For BiSb3Se6 (R3m), the biaxial strain in the (0001) plane is sought that gives a volume per atom of 25.261 Å³ to within 0.060 Å³. Each setting is evaluated with LDA in CP2K. Because the runs were restricted to -4.5, -3, -1.5 and 0 %, intermediate settings are not considered here.

Starting at 0 %, the calculation returns 25.990 Å³. Given that stretching a crystal usually gives it more volume, and that the present value is too high, the setting -1.5 % follows. Its result is 25.608 Å³.

From a straight line through the latest two points, the target is expected at about -2.9 %. The next run therefore uses -3 %, the closest available setting, and yields 25.225 Å³. This lies within the tolerance, and the search ends.